We look for the thickness of a film with (110) faces that brings the ionisation energy of GaP (zinc blende) to 5.767 eV, allowing a deviation of 0.002 eV. Each run uses HSE06@PBE in GPAW. All crystal structures had first been relaxed with PBE, and the calculations start from these. The available settings are 5.8, 7.8, 9.7 and 11.7 Å, and no other values can be run.

The first run, at 5.8 Å, gives 5.847 eV. Next comes 9.7 Å, which gives 5.766 eV. It is chosen because the first run, made at the extreme setting, gave a value that was too high, so only settings on the opposite side are left to try. That result is close enough to 5.767 eV, and the search stops after two runs.